Search for the pressure that gives BiFeO3 (R3c) the wanted lattice parameter a

Here the question is at what pressure the lattice parameter a of BiFeO3 (R3c) comes to 5.64 Å within 0.01 Å, and it is answered by PET-OMat-S calculations run in UPET 0.3.1. Only the settings 0, 2.5, 5, 7.5 and 10 GPa were accessible in the calculations.

Starting at 2.5 GPa, the calculation yields 5.61 Å. Given that pressure usually shortens the lattice parameters, and that the value so far is too low, the next setting is 0 GPa. It gives 5.64 Å. Since this is within the tolerance, no further runs are needed, and the search is complete after two runs.